Calculations with EAM, run in LAMMPS, are used to find the pressure that brings the change in volume per atom of Ag (fcc) to −4.17 %, allowing 0.40 % either way. Any answer has to come from a short list, since runs are available at 5, 10, 15 and 20 GPa and nowhere in between.

At 15 GPa, the starting point, the result is −10.53 %. So far the value is too low, and with a single run there is no telling which direction helps. At 20 GPa, the second run gives −12.86 %. Drawing a straight line through the two most recent results puts the target near 1.4 GPa. We run at 5 GPa, the closest setting on offer, and get −4.27 %. The run at 5 GPa, with −4.27 %, meets the target, so we can stop after three runs.

The full sequence of calculations, as described above, is set out in the table below.

```
pressure (GPa)  change in volume (%)
15                            −10.53
20                            −12.86
5                              −4.27
```